Calculations with PBEsol in GPAW are made, one candidate after another, to find which of 11 crystals of space group Pmn2_1 that contain phosphorus reaches a minimum optical phonon frequency of 29.2 cm⁻¹ within 4.0 cm⁻¹. Listed below is the volume per atom of each candidate, as found in earlier calculations.

```
candidate,volume per atom (Å³)
Rb4PCl,39.589
ScAlAsP,22.197
Mo2AsP,15.032
AlInAsP,23.913
RuAsP,15.430
Al2AsP,21.700
FePI,17.665
In2PN,19.742
AlSbAsP,24.521
AlTlAsP,24.649
Al2PN,14.640
```

Within crystals of space group Pmn2_1 that contain phosphorus, earlier calculations show that a lower minimum optical phonon frequency mostly accompanies a larger volume per atom. Candidates are chosen with this in mind.

The search begins with FePI. Its minimum optical phonon frequency is calculated to be 114.2 cm⁻¹. Being too high, this result points to a crystal with a larger volume per atom. The choice falls on AlTlAsP (24.649 Å³), which yields 17.9 cm⁻¹. According to a linear estimate, a volume per atom of approximately 23.829 Å³ should meet the target. The nearest of the remaining crystals is AlInAsP, whose volume per atom is 23.913 Å³, and the calculation gives 36.8 cm⁻¹. This is too high, so a crystal with a larger volume per atom is taken next: AlSbAsP, whose volume per atom is 24.521 Å³. It gives 31.1 cm⁻¹. The search thus ends with this crystal, whose value matches the target of 29.2 cm⁻¹ within the tolerance.